We look for the biaxial strain in the (001) plane that gives ZnCd2Se3 (I-4m2) a density of 5.32 g/cm³, within 0.01 g/cm³, using PBE calculations in VASP 6.6.1. Runs can only be set up at the following settings: -3, -2, -1 and 0 %.

The search begins at 0 %, which gives 5.28 g/cm³. So far the result is too low, and it is known that stretching a crystal usually lowers its density. The search therefore continues with -2 % and obtains 5.36 g/cm³. From a linear estimate based on the last two runs, the target lies near -1.0 %. The closest setting we can use is -1 %, giving 5.32 g/cm³. This result lies within the tolerance, and the search ends here.

For reference, here are the runs just described, listed in the order in which they were done.

| strain (%) | density (g/cm³) |
|---|---|
| 0 | 5.28 |
| -2 | 5.36 |
| -1 | 5.32 |